**Choice of biaxial strain in the (110) plane to reach a specified density for LaCo2SiGe (I4mm)**

The aim is to find the biaxial strain in the (110) plane at which the density of LaCo2SiGe (I4mm) reaches 7.246 g/cm³, to within 0.009 g/cm³. This is answered with PBE calculations in VASP. The set of permitted settings is limited to -2.25, -1.5, -0.75 and 0 %, and any run must use one of these.

Starting at 0 % yields 7.117 g/cm³. It is known that stretching a crystal usually lowers its density. With the present value too low, the search therefore moves to -1.5 %, which returns 7.247 g/cm³. With this the target of 7.246 g/cm³ is met to within tolerance, and no further runs are needed.